For KCl (rock salt), which share of K replaced by Cs gives a density of 3.1 g/cm³ within 0.1 g/cm³? Calculations with PBEsol in Quantum ESPRESSO 7.5 decide. Given: calculations can be carried out at 0, 25, 50, 75 and 100 % and at no intermediate or further setting.

First result, at 0 %, is 2.1 g/cm³.

Since the first run already sat at an end of the range and came out too low, every remaining candidate lies on one side of it. Next: 50 %. Result: 2.8 g/cm³.

Estimate (straight line, last two runs): 71 %. Available setting closest to it: 75 %, with 3.1 g/cm³.

That meets the target of 3.1 g/cm³ within the tolerance, so no further run is needed.